Tuning the mean nearest-neighbour distance of SrCuO2 (Cmcm) by pressure

Question: at which pressure does the mean nearest-neighbour distance of SrCuO2 (Cmcm) reach 1.979 Å, within 0.002 Å? Answered by calculations with PBEsol in VASP. Runs can be made only at 0, 5, 10, 15 and 20 GPa.

Starting at 0 GPa: 2.030 Å. The value so far is too high. Since pressure usually brings the atoms closer together, the next setting is 5 GPa, on the side this indicates. It gives 2.016 Å. By a straight line through the last two points, the target lies at about 18.2 GPa. Next run at 20 GPa, the nearest possible setting, gives 1.980 Å. This is within the tolerance, and the search ends.

The runs, in order of execution:

```
pressure (GPa)  mean nearest-neighbour distance (Å)
0                                             2.030
5                                             2.016
20                                            1.980
```